# Search among crystals of three elements for a prescribed volume per atom

Calculations with r2SCAN+rVV10 in the unnamed code were performed for one candidate at a time, to identify which of 14 crystals of three elements has a volume per atom of 10.038 Å³ within 0.700 Å³.

Each candidate is listed below with its mean atomic mass, which was available before the search.

| candidate | structure | mean atomic mass (u) |
|---|---|---|
| Ni2SiGe | Pmc2_1 | 54.5 |
| W3MoSe8 | P-6m2 | 106.6 |
| GaBiO3 | R3c | 65.3 |
| VCoCu | Imm2 | 57.8 |
| MnRh2Sn | Heusler | 94.9 |
| TaCo2Ir | P4/mmm | 122.8 |
| SnPbAs2 | R3m | 118.9 |
| CrWSi4 | C2/m | 58.0 |
| Nb5SbO6 | I4/mmm | 56.9 |
| Tl2SnCl6 | Fm-3m | 82.2 |
| Y2CoSn8 | P4/mmm | 107.9 |
| V2CoO4 | spinel | 32.1 |
| AlIn2P3 | P3m1 | 58.3 |
| In2SeS | P-3m1 | 85.2 |

For crystals of three elements, earlier results indicate that the volume per atom tends to be larger when the mean atomic mass is higher. This was used to select the next candidate.

First, In2SeS was calculated. The result is 27.946 Å³.

To lower the result, a candidate with a lower mean atomic mass was selected: V2CoO4, with 32.1 u. It gives 10.449 Å³.

This crystal is the one sought, and the search ends after two runs.